We want the mean nearest-neighbour distance of Rb4Ca3CdCl12 (Im-3m) to be 2.7969 Å, give or take 0.0003 Å. The setting we change is the strain along [001] under uniaxial stress. Each run is an LDA calculation in VASP. Pick from -0.75, 0, +0.75 and +1.5 %. Those are the only settings we can run.

At 0 %, the first run gives 2.7960 Å.

The last value was too low. Since stretching a crystal usually moves its atoms apart, the right move is toward +0.75 %. The result there is 2.7968 Å. Good, that is within the tolerance. No more runs are needed.